This section describes a search over 12 crystals that contain magnesium. The target is a bulk modulus of 124.55 GPa, with a tolerance of 4.00 GPa, and each bulk modulus is computed with PET-OMat-S in UPET, one candidate at a time. For each candidate, the mean nearest-neighbour distance from earlier calculations is listed here.

\begin{tabular}{lr}
\hline
candidate & mean nearest-neighbour distance (Å) \\
\hline
Mg3Sn (Cu3Au type) & 3.1681 \\
Li2Y2MgSn (P-6m2) & 2.9628 \\
MgSc2V2Cd (Cmmm) & 2.8080 \\
MgZn5Te3Se3 (P3m1) & 2.5484 \\
Mg4Ni3Ag (Cmmm) & 2.6804 \\
MgTiO3 (R-3) & 1.9156 \\
MgZr3 (Cu3Au type) & 3.1643 \\
MgCd2CuS4 (P3m1) & 2.4443 \\
Mg3ZnGe2Sn2N8 (P1) & 1.9820 \\
Mg8Te3SeS4 (P3m1) & 2.5371 \\
MgZnMo2O8 (P2) & 1.8743 \\
Mg3CdGe2 (Pn-3m) & 2.8012 \\
\hline
\end{tabular}

In crystals that contain magnesium, as earlier results show, the bulk modulus mostly decreases as the mean nearest-neighbour distance becomes larger. This served as our guide in the search.

The first candidate is MgCd2CuS4, and its bulk modulus comes out as 56.06 GPa.

Too low, so we move to a smaller mean nearest-neighbour distance. The candidate MgZnMo2O8 has 1.8743 Å and gives 126.38 GPa.

This crystal therefore meets the requirement, which completes the search after two runs.